Target longitudinal speed of sound for AlAs (zinc blende) and the share of As replaced by P that gets there

Aim: find the share of As replaced by P at which AlAs (zinc blende) has a longitudinal speed of sound of 7.9 km/s, within 0.1 km/s. The runs use PBEsol in VASP. Worth bearing in mind that runs are limited to 0, 25, 50, 75 and 100 %.

Starting at 0 %, the result is 5.8 km/s.

As the opening run used the end-most setting and the result was too low, the search can only go one way from here. 25 % gave 6.2 km/s.

Right direction, too short a step. Moving on to 50 % gives 6.7 km/s.

The last step went the right way but not far enough, so the next run is at 100 %, further on. It gives 7.9 km/s.

This meets the target of 7.9 km/s to within the tolerance, and the search ends.